**Selection of a crystal of prescribed formation energy from crystals that contain zinc**

For 13 crystals that contain zinc, the formation energy is computed candidate by candidate with SevenNet-l3i5 in SevenNet until one reaches −1.62 eV/atom within 0.07 eV/atom.

For each candidate, the volume per atom is available from earlier calculations and is given in the table below.

| candidate | volume per atom (Å³) |
|---|---|
| Zn3Te2Se (P6_3mc) | 27.70 |
| MgZnCdSe3 (P3m1) | 26.84 |
| Na2ZnS2 (P2_1/c) | 21.83 |
| Zn5Hg2TeS6 (R3m) | 23.40 |
| Sc2ZnAl (P4/mmm) | 18.91 |
| CaZnCdO3 (P3m1) | 15.78 |
| Zn2Al3InO8 (Cm) | 10.82 |
| ZnSnN2 (Ima2) | 17.37 |
| MgZnO2 (Pm) | 12.34 |
| Zn3PbTe2Se2 (Pm) | 29.57 |
| Zn2Cd2TeSe3 (Pmm2) | 28.08 |
| ZnAl4SnO8 (C2/m) | 10.89 |
| CaZn5O6 (P-4m2) | 13.19 |

Candidates are ordered using a trend found earlier for crystals that contain zinc, in which a larger volume per atom mostly goes with a higher formation energy.

1. The first calculation, for Sc2ZnAl, yields −0.45 eV/atom.
2. The next candidate, Zn2Al3InO8, has a smaller volume per atom of 10.82 Å³, chosen because the last result was too high. Its result is −2.26 eV/atom.
3. From a linear fit to the last two results, the target corresponds to a volume per atom near 13.68 Å³. CaZn5O6, at 13.19 Å³, is calculated next: −1.63 eV/atom.

The crystal therefore matches the target of −1.62 eV/atom within tolerance, after three runs.